The target is an effective electron mass of 3.11 mₑ, with a tolerance of 0.10 mₑ. The candidates are 11 crystals that contain arsenic. The effective electron mass comes from PBE calculations in VASP 6.6.1, one crystal at a time.

For each candidate, the band gap is known from earlier calculations. The values follow.

```
candidate       structure  band gap (eV)
SnAs2S4              Pnma           0.71
AlAsO3                R3m           3.80
Rb2PdBiAs            Amm2           0.39
Cs3SbAsI9            P3m1           1.56
Ga4As3P             I-42m           0.50
Li3InMo2As2O14        P-1           2.86
Au2AsPO8               C2           1.71
Ga5AsP4              Imm2           1.22
Li2BiAsO6              R3           1.58
Al5As4P               R3m           1.43
Al6GaBAs8           P-42m           0.73
```

Earlier data on crystals that contain arsenic link the band gap to the effective electron mass. A larger band gap there mostly means a larger effective electron mass. This directs the search. The first candidate is Ga4As3P. Its effective electron mass comes out at 0.03 mₑ. The value falls short. Moving to a larger band gap, the next candidate is Li3InMo2As2O14 (2.86 eV). It gives 3.18 mₑ. Li3InMo2As2O14 meets the target with 3.18 mₑ.